Among 14 elemental crystals, I looked for one with a product of resistivity and mean free path of 12.6 ×10⁻¹⁶ Ω m² to within 0.8 ×10⁻¹⁶ Ω m², running AM05 in VASP on one candidate after the other. The table lists the volume per atom for each candidate, as obtained in earlier calculations.

```
candidate,structure,volume per atom (Å³)
Pd,fcc,14.476
Sr,bcc,52.564
Tc,hcp,13.893
Y,hcp,31.623
Zr,hcp,22.507
W,bcc,15.435
Ba,bcc,60.819
Al,fcc,16.081
Ti,fcc,16.698
Mo,bcc,15.292
Ir,fcc,13.982
Ag,fcc,16.641
Ti,bcc,16.549
Ti,hcp,16.740
```

Among elemental crystals, a larger volume per atom has mostly gone with a larger product of resistivity and mean free path in earlier results, so the next candidate is chosen accordingly. Starting with Sr, the calculated product of resistivity and mean free path is 32.8 ×10⁻¹⁶ Ω m². To bring the value down, the next candidate has a smaller volume per atom: Ti (hcp) (16.740 Å³). The result is 11.4 ×10⁻¹⁶ Ω m². Too low. The next candidate is Zr, whose volume per atom is larger at 22.507 Å³, and it gives 12.6 ×10⁻¹⁶ Ω m². With this result inside the tolerance, the search is complete after three runs.